## Which of the crystals of space group R3m that contain nitrogen comes closest to a target minimum optical phonon frequency?

Problem: among 11 crystals of space group R3m that contain nitrogen, find one with a minimum optical phonon frequency within 1.0 cm⁻¹ of 61.7 cm⁻¹. Method: PET-OMat-S, in UPET, calculating one candidate after another. For each candidate, the bulk modulus is available from earlier calculations, as listed here.

| candidate | bulk modulus (GPa) |
|---|---|
| Y3AlInN5 | 162 |
| YSc2In2N5 | 169 |
| Al5Ga2N7 | 184 |
| Ga5B2N7 | 198 |
| YSc2Ga2N5 | 181 |
| Ti4MoCN4 | 273 |
| Sc4Al2InN7 | 198 |
| Ga5AsN4 | 124 |
| YSc2Al2N5 | 198 |
| AlGa6As4N3 | 78 |
| AlGa2In2N5 | 145 |

For crystals of space group R3m that contain nitrogen, earlier results suggest that the minimum optical phonon frequency tends to be higher when the bulk modulus is higher. We let this guide the search. A calculation for Y3AlInN5 comes first and yields 69.6 cm⁻¹. This is too high, so we turn to a crystal with a lower bulk modulus: AlGa2In2N5, with 145 GPa. It gives 62.0 cm⁻¹. This crystal meets the requirement, and we stop here after two runs.